Which of 13 crystals of space group Cmc2_1 has a mean nearest-neighbour distance of 1.85 Å, within 0.03 Å? The mean nearest-neighbour distance is calculated with PET-MAD-S 1.6 in UPET 0.3.1, one candidate at a time.

For all candidates, the mean atomic mass is known in advance:

| candidate | mean atomic mass (u) |
|---|---|
| Ga2InN3 | 49.38 |
| BaMo2Se2O11 | 41.45 |
| Mg2AsN3 | 27.59 |
| WAs2 | 111.23 |
| Na2Se3 | 56.58 |
| Ga3AsP2 | 57.67 |
| PdPt2Te3 | 146.56 |
| Li2SnO3 | 30.10 |
| HfGeTe4 | 126.92 |
| Mg3Se2S | 43.82 |
| Zn2CdO3 | 48.53 |
| Zr2NiPtSi4 | 68.57 |
| Si2Ge3Sn | 65.46 |

The choice is guided by earlier results for crystals of space group Cmc2_1, in which a higher mean atomic mass mostly coincides with a larger mean nearest-neighbour distance.

1. Starting with Si2Ge3Sn, the result is 2.44 Å.
2. Above the target, the search moves to a lower mean atomic mass and takes Mg2AsN3 (27.59 u). This gives 1.87 Å.

This crystal meets the target of 1.85 Å within the tolerance, and the search stops.